At which biaxial strain in the (0001) plane does the product of resistivity and mean free path of MoB2 (R-3m) reach 8.85 ×10⁻¹⁶ Ω m², within 0.02 ×10⁻¹⁶ Ω m²? We answer this with PBEsol calculations in VASP. The accessible settings are restricted to 0, +0.5, +1 and +1.5 %.

The first run, at 0 %, gives 8.71 ×10⁻¹⁶ Ω m². Since the first run used an end setting and fell short, the remaining candidates lie on one side only. The next run, at +0.5 %, gives 8.85 ×10⁻¹⁶ Ω m². This satisfies the tolerance, and the search is complete after two runs.